Finding the biaxial strain in the (001) plane for a target minimum direct gap in SiGeO4 (P2_1)

At which biaxial strain in the (001) plane does the minimum direct gap of SiGeO4 (P2_1) come to 4.208 eV, within 0.004 eV? This is answered with calculations in SIESTA, using PW91. The structures used here were not relaxed with the same method. Their relaxation had been done with PBE. Calculations are available only at -3, -1.5, 0, +1.5 and +3 %.

The first setting tried is 0 %. The calculation gives 4.234 eV. The first value lies above the target. One run cannot tell which way to move. A second run at +3 % gives 4.166 eV.

The last two runs define a straight line. That line meets the target at about +1.1 %. The next run is at the nearest available setting, +1.5 %, and gives 4.206 eV. The result falls inside the tolerance. The search is complete.

Here is the complete list of runs described above. They appear in the order in which they were carried out.

```
strain (%)	minimum direct gap (eV)
0	4.234
3	4.166
1.5	4.206
```